Finding the biaxial strain in the (0001) plane that gives SiGe4Sn3 (R3) a chosen density

Goal of this search: a density of 5.624 g/cm³ for SiGe4Sn3 (R3), with a tolerance of 0.010 g/cm³. The setting varied is biaxial strain in the (0001) plane. Calculations use r2SCAN in GPAW 26.7.0. The choice of settings is fixed. Calculations can be done at -1, 0, +1 and +2 %, and at no other values.

Run one is at 0 %. It yields 5.701 g/cm³. We know that stretching a crystal usually lowers its density. The current value is too high. This points to +1 % as the next setting. The result is 5.627 g/cm³. That is close enough to 5.624 g/cm³. The search stops after two runs.